# Finding the biaxial strain in its plane that gives ZrHfSn2Te8 (single layer) a target density of states near the Fermi level

The aim is to find the biaxial strain in its plane at which ZrHfSn2Te8 (single layer) has a density of states near the Fermi level of 0.218 states/eV per atom to within 0.004 states/eV per atom, using r2SCAN in VASP. We can carry out calculations at -1.5, -0.75, 0, +0.75 and +1.5 %, and at no other settings.

A first calculation at 0 % yields 0.264 states/eV per atom. The value is above the target. With only one point the direction is unclear, so a second run at +1.5 % was made, giving 0.217 states/eV per atom. That is within the tolerance of the target, so the search stops here.